At what biaxial strain in the (100) plane does the minimum direct gap of SiGe2Sn3N8 (Pm) come to 1.373 eV, within 0.008 eV? To find out, calculations were run with r2SCAN in VASP. Calculations are available only at the settings -1.5, -0.75, 0, +0.75 and +1.5 %.

At 0 %, the first calculation yields 1.474 eV. The value is above the target, and one result alone does not indicate the direction to go. A second run at -1.5 % gives 1.544 eV.

A straight line fitted to the previous two runs crosses the target at about +2.16 %. The next calculation uses the closest available setting, +1.5 %, and yields 1.377 eV. This meets the target of 1.373 eV within the tolerance, and the search concludes after three runs.